### Adjusting the share of Zn replaced by Cd to reach a target volume per atom in ZnS (wurtzite)

Here we search for the share of Zn replaced by Cd that gives ZnS (wurtzite) a volume per atom of 23.53 Å³, to within 0.20 Å³. The calculations are done with PET-OMat-S+D3(BJ), using UPET. Only the following settings are open to us for calculations: 0, 33.3, 66.7, 83.3 and 100 %. Any answer must come from one of these.

Our first calculation is at 0 %, and the result is 19.48 Å³. With 33.3 %, the next run gives 21.20 Å³. We chose this setting because the first run, made at one end of the range, gave a value that was too low, which leaves only the settings on one side. A linear estimate from the last two runs puts the target at about 78 %. The nearest setting we can use is 83.3 %, which gives 24.16 Å³. If we draw a straight line through the last two results, it meets the target at roughly 73 %. We take the closest available setting, 66.7 %, and get 23.12 Å³. The search ends without a matching setting. The target of 23.53 Å³ lies between the results for 66.7 % and 83.3 %, which are neighbouring settings, but neither result is within the tolerance. The closer of the two is 66.7 %, with 23.12 Å³. A straight line between the two results would reach the target at about 73 %.